To find the biaxial strain in the (0001) plane at which BiTeCl (P6_3mc) has a band gap of 1.223 eV (within 0.020 eV), I did a series of revPBE+D3(BJ) runs with CP2K. We can run at -1, 0, +1 and +2 %, but not at anything in between or beyond those.

The first run, at 0 %, gave 1.180 eV.

This falls short of the target. With only one point it is unclear in which direction to move, so the next run was at −1 %, which gave 1.270 eV.

So the search ends without a match. The target, 1.223 eV, falls between the results for the neighbouring settings −1 % and 0 %, and neither is within the tolerance. The closest result is 1.180 eV, for 0 %. On a straight line between the two, the target would be met at about −0.5 %.